One at a time, candidates from 14 crystals of three elements are calculated with PBE+D4 in CP2K 2026.2 until one shows an effective hole mass of 0.243 mₑ, within 0.050 mₑ. The table below lists the band gap of each candidate, taken from calculations made earlier.

```
candidate,band gap (eV)
K5Ba2Sb3 (I4/mmm),0.6
ZnSiN2 (R3m),0.9
MgZn2O3 (I-4m2),1.4
La2Se2S (P-6m2),1.0
Al2SbAs (P3m1),0.3
AlGaCl6 (C2),3.6
ZnHgS2 (P-4m2),0.5
In5AsP4 (I-4m2),0.3
Ga2TeSe (P-3m1),0.3
RbNa3Br4 (Pm-3m),3.6
BaMgSe2 (R-3m),1.7
K2BrCl (P4/mmm),4.7
Al2PN (Pmc2_1),0.6
Al2SbAs (P-4m2),0.8
```

For crystals of three elements, previous results indicate that the effective hole mass is mostly larger where the band gap is larger. The search uses this to select candidates.

The calculation for the first candidate, K2BrCl, yields 1.442 mₑ. Since the value is too high, MgZn2O3 is chosen next for its smaller band gap of 1.4 eV. It yields 0.654 mₑ. Too high a result calls for a smaller band gap. The choice falls on Al2SbAs (P3m1), whose band gap is 0.3 eV, and it gives 0.233 mₑ. After three runs, Al2SbAs (P3m1) is found to meet the target, with 0.233 mₑ.